Which of 9 crystals that contain sulfur has a density of 5.76 g/cm³, within 0.10 g/cm³? The density is calculated with SevenNet-l3i5+D3(BJ) in SevenNet, one candidate at a time. The table below gives the known mean atomic mass of each candidate.

| candidate | structure | mean atomic mass (u) |
|---|---|---|
| MgCd2HgS4 | Cm | 72.2 |
| H6C8S | P2_1 | 8.9 |
| WSeS | P6_3mc | 98.3 |
| Zn2Cd2TeSe2S | R3m | 84.1 |
| KNbS3 | R3m | 45.6 |
| LiGaS2 | I-42d | 35.2 |
| GaS | P6_3/mmc | 50.9 |
| TiSnSe3S | P3m1 | 72.6 |
| CdS | rock salt | 72.2 |

The choice of candidates follows a trend seen in earlier results for crystals that contain sulfur, where a higher mean atomic mass mostly goes with a higher density.

The search starts with MgCd2HgS4, which gives 4.86 g/cm³.

The result is too low. The next candidate, Zn2Cd2TeSe2S, has a higher mean atomic mass (84.1 u) and gives 5.34 g/cm³.

A straight line through the last two results puts the target at a mean atomic mass of about 94.5 u. Of the remaining candidates, WSeS comes nearest (98.3 u) and gives 8.88 g/cm³.

The search ends without a match. From the results so far and the rule that guided the search, the wanted crystal should have a mean atomic mass between 84.1 u and 98.3 u, but none of the untried candidates lies in that interval. The closest result was that of Zn2Cd2TeSe2S, at 5.34 g/cm³.